# Which of the films with (10-10) faces has the wanted maximum atomic spin moment?

To find which of 9 films with (10-10) faces has a maximum atomic spin moment of 3.86 μB within 0.07 μB, we run PBEsol calculations in GPAW 26.7.0, one candidate at a time. The density of states near the Fermi level of every candidate is already known from earlier calculations. The table below collects these values.

| candidate | crystal structure | film | DOS within 0.2 eV of the Fermi level (states/eV per atom) |
|---|---|---|---|
| Co2Cu(10-10) | P-3m1 | 8.5 Å | 0.87 |
| NbMnP2(10-10) | P-3m1 | 5.6 Å | 0.78 |
| VCrSe2(10-10) | P-3m1 | 6.3 Å | 0.85 |
| MnInCu4(10-10) | P6_3mc | 12.7 Å | 0.40 |
| FeGe(10-10) | P6/mmm | 11.3 Å | 0.90 |
| MnFe2(10-10) | P-3m1 | 6.8 Å | 1.24 |
| Mn3FeTe4(10-10) | P-3m1 | 3.5 Å | 0.80 |
| CoRh(10-10) | R-3m | 3.8 Å | 1.60 |
| CrPtSb2(10-10) | P-3m1 | 14.3 Å | 0.49 |

Looking at earlier results for films with (10-10) faces, a higher density of states near the Fermi level usually comes with a smaller maximum atomic spin moment. The search makes use of this.

Starting with FeGe(10-10), the calculation gives 1.68 μB. Too low, so a lower density of states near the Fermi level is called for. The next choice is MnInCu4(10-10), at 0.40 states/eV per atom, and it yields 3.83 μB. That settles it: this is the crystal the search set out to find.